Finding the biaxial strain in the (110) plane that gives YScInN3 (I4mm) a chosen band gap

Here the band gap of YScInN3 (I4mm) should come out at 0.44 eV, within 0.01 eV. The unknown is the biaxial strain in the (110) plane. We search for it with PBE runs in Quantum ESPRESSO. The available settings are 0, +1.5, +3 and +4.5 %. No others can be run.

The first run is at 0 %. It gives 0.70 eV. Starting at an extreme setting gave a value that was too high. Only one direction is now open. The next run uses +1.5 % and returns 0.68 eV. We have not gone far enough. The next run is at +4.5 %, a step further on. It returns 0.44 eV. The target is met, so the search finishes.